To find a crystal among 10 films that contain arsenic with an electron affinity of 5.154 eV (within 0.100 eV), I calculated candidates one at a time using r2SCAN in the unnamed plane-wave code. Based on earlier calculations, the candidates have the following mean nearest-neighbour distance:

| candidate | crystal structure | film | mean nearest-neighbour distance (Å) |
|---|---|---|---|
| BAs(110) | zinc blende | 15.2 Å | 2.05 |
| CuAsS(100) | Pnma | 22.5 Å | 2.26 |
| Ba2MgAs2(100) | Cmc2_1 | 9.1 Å | 2.85 |
| Al4GaAs4P(11-20) | R3m | 8.0 Å | 2.40 |
| CoAs2O6(10-11) | P-31m | 9.1 Å | 1.82 |
| KHgAs(11-20) | P6_3/mmc | 4.5 Å | 2.75 |
| GaInAsP(010) | Cm | 8.2 Å | 2.42 |
| In2AsN(11-20) | P3m1 | 7.7 Å | 2.24 |
| Sr2ZnAsP(100) | Cmc2_1 | 6.3 Å | 2.64 |
| SrMg2As2(10-11) | P-3m1 | 6.8 Å | 2.72 |

Going by earlier results for films that contain arsenic, those with a larger mean nearest-neighbour distance mostly have a smaller electron affinity. This guides which one to try.

I began with BAs(110) and got an electron affinity of 4.751 eV.

Since the result is below the target, I picked CoAs2O6(10-11), with a smaller mean nearest-neighbour distance of 1.82 Å, and got 5.202 eV.

This crystal matches 5.154 eV within tolerance, which ends the search.